**Tuning the volume per atom of BaZrIn6 (P4/mmm) by strain along [001] under uniaxial stress**

For BaZrIn6 (P4/mmm), the volume per atom depends on the strain along [001] under uniaxial stress. This search finds the strain along [001] under uniaxial stress that gives a volume per atom of 24.94 Å³, within 0.02 Å³. The calculations are done with PBEsol in GPAW 26.7.0. Only the settings -1, 0, +1 and +2 % are available for runs.

Run one uses 0 %. It yields 25.03 Å³. The value so far is too high. Since stretching a crystal usually gives it more volume, the next setting is taken from the side this points to. That setting is -1 %. It gives 24.93 Å³. The result is close enough to the target. The search finishes after two runs. Interpolation gives about -0.90 % as the setting for exactly 24.94 Å³.